**Matching a target bulk modulus within crystals that contain aluminium**

To find a bulk modulus of 87 GPa within 5 GPa among 15 crystals that contain aluminium, candidates are calculated one at a time with PBEsol in the unnamed code.

Earlier calculations give the following values of formation energy for the candidates.

| candidate | structure | formation energy (eV/atom) |
|---|---|---|
| LuAl3 | Cu3Au type | -0.44 |
| AlGaBP3 | P3m1 | -0.24 |
| Al7Sb2As4P | R3m | -0.33 |
| Al4Bi3Sb | I4mm | 0.08 |
| Sr3Al2O6 | I4/mmm | -2.99 |
| ZnAlSeN | R3m | -0.60 |
| Al6Sb3AsP2 | P31m | -0.26 |
| LaScAl2O6 | P-3m1 | -3.15 |
| HfTa3Al2C2 | P3m1 | -0.63 |
| Sc3Al3Ga2Ir | P-62m | -0.81 |
| LaAl2BiO6 | P-3m1 | -2.54 |
| Al2Ga2Sb2PN | P2 | -0.14 |
| AlGa3P2N2 | P3m1 | -0.31 |
| Zn2AlCu5 | I4/mmm | -0.15 |
| TaAl3Rh2 | P4mm | -0.67 |

For crystals that contain aluminium, earlier results indicate that the bulk modulus is mostly lower where the formation energy is higher. This guides the choice. First, LaScAl2O6 is calculated, giving 176 GPa. A higher formation energy should lower the result, so Sc3Al3Ga2Ir (-0.81 eV/atom) is calculated next, giving 110 GPa. Linearly, the last two results point to a formation energy of about 0.01 eV/atom. Among the remaining candidates, Al4Bi3Sb (0.08 eV/atom) is closest. It gives 28 GPa. A straight line through the last two points gives a formation energy of about -0.56 eV/atom. We take ZnAlSeN, whose formation energy of -0.60 eV/atom is nearest among those left, and obtain 110 GPa. A linear estimate from the last two results places the target at a formation energy of about -0.41 eV/atom. The closest remaining candidate is LuAl3, at -0.44 eV/atom, which gives 87 GPa. The search therefore ends here, with this crystal as the one sought.